Adjusting the biaxial strain in the (001) plane to reach a set electronic permittivity in GaAl3N4 (Pm-3m)

The biaxial strain in the (001) plane at which the electronic permittivity of GaAl3N4 (Pm-3m) attains 5.82, within 0.01, was located by means of PBEsol calculations in VASP. Runs are available at 0, +0.75, +1.5 and +2.25 % and at no other settings.

We began at 0 %, which yielded 5.79. The result at the limiting setting was too low, which left a single direction open for the search. The value obtained with +1.5 % was 5.89. From a linear estimate through the last two runs, the target should be reached at roughly +0.45 %. At +0.75 %, the closest accessible setting, the value was 5.84. No setting met the tolerance. The target of 5.82 lies between the results for 0 % and +0.75 %, which are neighbouring settings, but neither result is close enough. The nearer of the two is +0.75 %, with 5.84, and linear interpolation between them places the target at about +0.45 %.